The aim is a volume per atom of 15.29 Å³ (tolerance 0.02 Å³) for WO3 (P6/mmm), to be reached by adjusting the strain along [0001] under uniaxial stress. All runs are carried out with VASP 6.6.1 at the PBEsol level. Calculations are available only at the settings -1.6, -0.8, 0, +0.8 and +1.6 %.

The search is begun at 0 %, where 15.08 Å³ is found.

So far the value is too low. It is known that stretching a crystal usually gives it more volume, and the search is therefore moved to +1.6 %, where 15.29 Å³ results.

The result agrees with the target, 15.29 Å³, to within the tolerance. The search is therefore stopped.